### Target volume per atom among crystals of space group Ima2

Sought is a crystal among 10 crystals of space group Ima2 whose volume per atom is 14.9 Å³ (within 0.1 Å³). Candidates are calculated one after the other with PBE+U, using VASP 6.6.1. The mean atomic mass is already known for each candidate and is listed below.

| candidate | mean atomic mass (u) |
|---|---|
| KVWO6 | 41.1 |
| Mg2AlNiO5 | 23.8 |
| Ca2MnInO5 | 36.7 |
| Ba2MnCoO5 | 52.1 |
| Ba2MnInO5 | 58.3 |
| Sr2VInO5 | 46.8 |
| Ca2CrSbO5 | 37.1 |
| Ta2Ni2O7 | 53.8 |
| Sr2MnInO5 | 47.2 |
| MgCoAg2F7 | 39.3 |

Earlier results for crystals of space group Ima2 show that those with a higher mean atomic mass mostly have a larger volume per atom. This was used to guide the choice of candidates.

The first candidate is Ca2MnInO5, for which 13.5 Å³ is obtained. The result is below the target. Sr2VInO5, whose mean atomic mass is higher (46.8 u), is calculated next, and 15.5 Å³ is obtained. Fitting a straight line to the last two results gives a mean atomic mass of about 43.8 u. So KVWO6 is next, at 41.1 u. Its result is 14.9 Å³. With this, the sought crystal is found, and no further candidates were calculated.